A series of r2SCAN calculations in the unnamed plane-wave code was undertaken to establish the share of Si replaced by Sn at which the volume per atom of Si (I4/mmm) lies within 0.8 Å³ of 20.8 Å³. It should be noted that results can be obtained only at 0, 25, 50, 75 and 100 %.

The initial run was made at 75 % and produced 32.9 Å³. The result lies above the target. Since one run alone does not indicate the direction of change, a further calculation was performed at 50 %. It gave 28.6 Å³. On a straight-line estimate through the last two results, the target lies at about 5 %. The next run was therefore made at 0 %, the nearest possible setting, and gave 21.3 Å³. This value agrees with the target of 20.8 Å³ within the tolerance, and the search ends here.

The runs described above are listed below in the order in which they were carried out.

```
share replaced (%)	volume per atom (Å³)
75	32.9
50	28.6
0	21.3
```